Finding the pressure that gives H3C4S2NO (P-1) a chosen band gap

The pressure is varied until the band gap of H3C4S2NO (P-1) comes to 0.79 eV, within 0.02 eV. The runs use rVV10 in the unnamed code. A run can be set up at 0, 1.5, 3 and 6 GPa, but not at any other setting.

The search starts at 0 GPa. The result is 1.03 eV. An end setting was tried first, and the value it gave lies above the target. The remaining candidates are therefore all on one side. 1.5 GPa is next and yields 0.86 eV. The last step went the right way but not far enough. The next run, further on at 3 GPa, gives 0.74 eV. The search ends without a match. Between 1.5 GPa and 3 GPa, two adjacent settings, the result passes 0.79 eV, yet neither lands within the tolerance. 3 GPa comes closest, giving 0.74 eV. Interpolating linearly between them gives a setting of about 2.4 GPa.